Finding a crystal with a chosen effective hole mass among crystals with the half-Heusler structure

The question is which of 8 crystals with the half-Heusler structure reaches an effective hole mass of 0.409 mₑ, to within 0.030 mₑ. Each candidate is calculated in turn using PBEsol in Elk. Earlier calculations give the following values of band gap for the candidates.

| candidate | band gap (eV) |
|---|---|
| TiCoBi | 0.94 |
| ZrNiGe | 0.72 |
| TiRuTe | 0.75 |
| ZrPtGe | 1.25 |
| LiMgAs | 1.27 |
| TiFeTe | 0.98 |
| HfCoBi | 1.02 |
| TiNiSi | 0.79 |

Among crystals with the half-Heusler structure, a larger band gap has mostly come with a smaller effective hole mass in earlier results. The search used this to decide which candidate to try. For the first candidate, ZrNiGe, the result is 0.597 mₑ. Because this is too high, we move to a larger band gap and calculate TiNiSi, whose band gap is 0.79 eV. This gives 1.139 mₑ. TiNiSi moves the result away from the target instead of closer, so other factors besides the band gap matter. The search goes on. Since the value is too high, the next candidate is LiMgAs, with a larger band gap of 1.27 eV. Its result is 0.275 mₑ. The last two results give a linear estimate of about 1.20 eV for the band gap. Among the candidates left, ZrPtGe is closest with 1.25 eV, and its result is 0.391 mₑ. This crystal is therefore the one the search was looking for.